Search for the biaxial strain in its plane that brings the band gap of PtSeS (single layer) to 1.457 eV, within 0.008 eV. The values are calculated with PBEsol in FLEUR. The set of possible settings is fixed. It consists of -2, -1, 0, +1 and +2 %.

First run: 0 %, giving 1.506 eV. The result exceeds the target. To find the direction, a second run is made at -2 %. Result: 1.540 eV.

Draw a straight line through the last two results. It meets the target at roughly +2.9 %. Next run: +2 %, giving 1.387 eV. The results at 0 % and +2 % bracket the target. So +1 % is next. Result: 1.454 eV. The target was 1.457 eV. This result is within the tolerance, so the search ends.

Below is every run from the text above, in the order of calculation.

| strain (%) | band gap (eV) |
|---|---|
| 0 | 1.506 |
| -2 | 1.540 |
| 2 | 1.387 |
| 1 | 1.454 |